This section describes a search for the pressure that brings the density of SnBi2Sb2Te7 (P-3m1) to 7.34 g/cm³, with a tolerance of 0.01 g/cm³. All runs use PBE+D3(BJ) in VASP. Calculations can be performed only at 0, 0.5, 1 and 1.5 GPa.

Starting at 0 GPa, the first result is 7.18 g/cm³.

Because pressure raises the density and the current value is too low, 1 GPa is chosen for the next run. It yields 7.34 g/cm³.

The target is thereby met within the tolerance, so no further runs are made.